Calculations with PW91 in VASP 6.6.1 are used to find, among 13 crystals that contain oxygen, a crystal whose minimum direct gap equals 5.681 eV to within 0.200 eV. Only one candidate is calculated at a time. The structures used here were obtained from a previous relaxation with PBEsol. Known values of the mean atomic mass are collected for every candidate in the table below.

| candidate | structure | mean atomic mass (u) |
|---|---|---|
| Sr2ZrHfO6 | P4/mmm | 54.1 |
| Hf3SnPb2O9 | P4/mmm | 80.8 |
| Hf2SnPb3O9 | P4/mmm | 82.8 |
| CaSeO4 | P6_222 | 30.5 |
| ZrSiO4 | F-43m | 30.6 |
| SiO2 | P4_12_12 | 20.0 |
| MnRh2O4 | spinel | 46.4 |
| HgSO4 | Pmn2_1 | 49.4 |
| NbVO5 | Cm | 32.0 |
| AgAuRe2O8 | I-4 | 67.1 |
| SiO2 | C2/c | 20.0 |
| Ga2CuAgO4 | P-6m2 | 46.9 |
| Na2TaNbO6 | R-3 | 41.6 |

The choice of the next candidate was guided by earlier results for crystals that contain oxygen, according to which the minimum direct gap mostly falls as the mean atomic mass rises.

Starting with Hf2SnPb3O9, a value of 2.543 eV is obtained. Since the value is too low, the search moves to a lower mean atomic mass. For MnRh2O4, with 46.4 u, 0.727 eV is obtained. The rule of thumb is not followed by MnRh2O4, whose result moved away from the target. Factors other than the mean atomic mass therefore play a role, and the search is continued. As the value falls short of the target, a candidate with a lower mean atomic mass is chosen, namely SiO2 (P4_12_12) (20.0 u), which yields 5.670 eV. As this value lies within the tolerance of the target, the search among the crystals was concluded with this candidate.